### Search over strain along [1-100] under uniaxial stress for a target mean nearest-neighbour distance in HfTaAl3C4 (P-6m2)

This search looks for the strain along [1-100] under uniaxial stress that brings the mean nearest-neighbour distance of HfTaAl3C4 (P-6m2) to 2.0621 Å within 0.0008 Å. All runs use PBEsol in the unnamed plane-wave code. Only the settings -1.6, -0.8, 0, +0.8 and +1.6 % were available for the runs.

At 0 %, the first run yields 2.0681 Å. With the value too high, the choice of the next setting follows from the fact that stretching a crystal usually moves its atoms apart. It is -1.6 %, with a result of 2.0553 Å. The last two runs, joined by a straight line, point to about -0.75 %. The run is made at -0.8 %, the nearest available setting, with a result of 2.0620 Å. That result lies close enough to 2.0621 Å, so no further run is needed.

For reference, each run described above appears in the following table, in order of execution.

| strain (%) | mean nearest-neighbour distance (Å) |
|---|---|
| 0 | 2.0681 |
| -1.6 | 2.0553 |
| -0.8 | 2.0620 |